The search covers 12 crystals that contain hafnium and looks for a minimum direct gap of 6.05 eV, allowing 0.20 eV. Candidates are calculated singly with HSE06@PBE, using GPAW 26.7.0. These calculations start from structures relaxed in a preceding step with PBE.

For all candidates the mean atomic mass is known in advance, as the following table shows.

```
candidate,mean atomic mass (u)
SrHf2PbO6 (Pmm2),74.78
ZrHfSi2O8 (I-4),37.82
Hf5GeN8 (I-4),76.94
MgHfSi2O7 (C2),33.72
ZrHfSn2O6 (P4/mmm),60.31
HfGeTe4 (Cmc2_1),126.92
LiHf2BiO6 (P4/mmm),66.89
LiHf2BiO6 (C2/m),66.89
HfGeSn2O8 (Cm),51.38
HfSi2SnO8 (P3),40.11
ZrHfSe4 (P2_1/m),97.60
ZrHfSe4 (P-4m2),97.60
```

Earlier results for crystals that contain hafnium indicate that a higher mean atomic mass mostly goes with a smaller minimum direct gap, and the workflow uses this to choose among the candidates. Starting the search, ZrHfSe4 (P-4m2) is calculated first and gives 1.25 eV. Since the result lies below the target, a crystal with a lower mean atomic mass is taken next: MgHfSi2O7, at 33.72 u, which gives 6.64 eV. Drawing a straight line through the two most recent results places the target near a mean atomic mass of 40.71 u. The nearest remaining crystal is HfSi2SnO8, at 40.11 u, which yields 5.16 eV. A straight line through the last two results puts the target at a mean atomic mass of about 36.27 u. Of the remaining candidates, ZrHfSi2O8 comes closest with 37.82 u, and it gives 6.61 eV. After four runs, the workflow stops without a crystal that meets the target of 6.05 eV. The results and the search rule both point to a mean atomic mass between 37.82 u and 40.11 u, but no candidate left untried lies there. Of the crystals computed, ZrHfSi2O8 came nearest, with 6.61 eV.